At which biaxial strain in the (110) plane does AlBN2 (P-4m2) reach a volume per atom of 8.189 Å³, within 0.010 Å³? This is answered with r2SCAN+D3(BJ) calculations in GPAW 26.7.0. Only the settings -1, 0, +1 and +2 % are available for calculation.

Starting at 0 %, the result is 8.016 Å³. The last result was too low. The relevant physical fact is that stretching a crystal usually gives it more volume. Accordingly, +1 % was chosen next. This run gave 8.100 Å³. The last two runs, joined by a straight line, point to about +2.1 %. The closest available setting, +2 %, gives 8.183 Å³. The target is met within the tolerance. The search ends with this run.